# Tuning the product of resistivity and mean free path of Al (fcc) by pressure

We seek the pressure at which Al (fcc) has a product of resistivity and mean free path of 5.040 ×10⁻¹⁶ Ω m², to within 0.004 ×10⁻¹⁶ Ω m². The product of resistivity and mean free path is calculated with AM05 using VASP. Consider only 0, 4, 8 and 16 GPa, since runs at any other setting are not possible here.

Start with 16 GPa. The result is 5.219 ×10⁻¹⁶ Ω m².

The first value is too high, and it was obtained at an end of the range. Only one direction is left. Setting 4 GPa gives 5.039 ×10⁻¹⁶ Ω m².

The result is within the tolerance of the target value, so no further run is needed. The search took two runs.

An interpolation between the calculated points places an exact 5.040 ×10⁻¹⁶ Ω m² at roughly 4.07 GPa.